Which biaxial strain in the (0001) plane yields a mean nearest-neighbour distance of 2.4498 Å (within 0.0020 Å) for TaMn2 (P6_3/mmc)? We answer with PBEsol calculations in the unnamed plane-wave code. The set of possible settings consists of -1.6, -0.8, 0, +0.8 and +1.6 % and nothing in between.

A first run at 0 % returns 2.4748 Å. We know that stretching a crystal usually moves its atoms apart. With the current value too high, this points to -0.8 %, which yields 2.4638 Å. A straight line through the last two runs reaches the target at about -1.82 %. The nearest available setting, -1.6 %, gives 2.4500 Å. That is close enough to the target 2.4498 Å, and the search ends. It takes three runs in total.